**Films with (001) faces: identification of a crystal with a target ionisation energy**

Among 10 films with (001) faces, one with an ionisation energy of 4.8 eV (tolerance 0.1 eV) is sought. Each candidate is calculated in turn at the LDA level in SIESTA.

Values of band gap for each candidate, from earlier calculations, are listed below.

| candidate | crystal structure | film | band gap (eV) |
|---|---|---|---|
| Sn(001) | diamond | 8.2 Å, H-capped | 0.9 |
| Sr2Ca3Cl10(001) | – | 10 Å, Sr at the surface | 5.0 |
| SrF2(001) | Pnma | 7.4 Å | 7.0 |
| Li3Ag2F5(001) | – | 10 Å, Ag at the surface | 0.2 |
| ZnF2(001) | rutile | 4.7 Å | 4.3 |
| Ca3Mg2Cl10(001) | – | 10 Å, Mg at the surface | 4.8 |
| Si(001) | diamond | 21.8 Å, H-capped | 0.7 |
| CaSO4(001) | Cmcm | 7.0 Å | 5.8 |
| Zn3Hg2F10(001) | – | 8 Å, Hg at the surface | 2.5 |
| HfSO(001) | P2_13 | 8.4 Å | 2.0 |

The selection uses a trend from earlier results for films with (001) faces: where the band gap is larger, the ionisation energy is mostly higher.

CaSO4(001) is calculated first and gives 7.2 eV. Too high. Moving to a smaller band gap, the next run is Si(001) (band gap 0.7 eV), with a result of 4.9 eV. The result matches the target, which identifies this crystal as the one sought and ends the search.